We search 12 crystals of space group Pmn2_1 that contain carbon for a mean nearest-neighbour distance of 1.897 Å, within 0.020 Å, with one PET-OMat-S calculation in UPET 0.3.1 per candidate. The mean atomic mass of each candidate is already known:

```
candidate  mean atomic mass (u)
GeSn2C                     80.5
SiCN2                      17.0
SiP2C                      25.5
Ti2SiC                     34.0
TaVCN                      64.5
TaNbCN                     75.0
Co2SeC                     52.2
ZnGeB2C                    34.3
SiSn2C                     69.4
VWC                        82.3
CdGeB2C                    43.7
Co2CS                      40.5
```

The choice uses the trend found earlier for crystals of space group Pmn2_1 that contain carbon: a higher mean atomic mass mostly comes with a larger mean nearest-neighbour distance. The search begins with TaVCN, with a mean nearest-neighbour distance of 2.146 Å. The value exceeds the target, so Co2CS, with a lower mean atomic mass of 40.5 u, comes next and gives 1.961 Å. Linearly, the last two results point to a mean atomic mass of about 32.2 u. Among the remaining candidates, Ti2SiC (34.0 u) is closest. It gives 2.182 Å. The result for Ti2SiC moved away from the target, against the rule of thumb, so the mean atomic mass is not all that counts. The search continues. Being too high, the result calls for a lower mean atomic mass. SiCN2, with 17.0 u, gives 1.549 Å. The straight line through the last two results reaches the target near a mean atomic mass of 26.3 u. The nearest candidate left is SiP2C (25.5 u), with 1.905 Å. The search therefore ends here, with this crystal as the one sought.